This record covers a search among 13 crystals that contain lead for a minimum direct gap of 1.727 eV within 0.080 eV. The minimum direct gap of each candidate was calculated individually, using PBE in GPAW. Previously calculated mean nearest-neighbour distances of the candidates are listed below.

```
candidate,structure,mean nearest-neighbour distance (Å)
LaTaPb2O6,C2/m,2.1457
TaTlPb2O6,Fm-3m,2.2091
SrTi2PbO6,Pmm2,1.9957
BaTi2PbO6,Pmm2,2.0248
CdPb2Se3,Immm,2.9356
PbZrO3,I4/m,2.0320
MgPbSe2,R3m,2.6926
Ti2SnPb3O9,P4/mmm,2.1495
MgPb2Se3,P-3m1,2.9492
ZrPbS3,P4mm,2.5263
CaPbSe2,R-3m,3.0259
Pb6SeS5,P-3m1,3.0100
CdPb2SeS2,P3m1,2.8991
```

Among crystals that contain lead, earlier data showed mean nearest-neighbour distance and minimum direct gap mostly moving in opposite directions: a larger mean nearest-neighbour distance usually meant a smaller minimum direct gap. Candidates were picked accordingly.

A first calculation for ZrPbS3 returned 1.828 eV. The value was above the target. MgPbSe2 followed, with a larger mean nearest-neighbour distance of 2.6926 Å, and yielded 1.660 eV. This crystal fulfilled the target, 1.727 eV, and the search ended after two runs.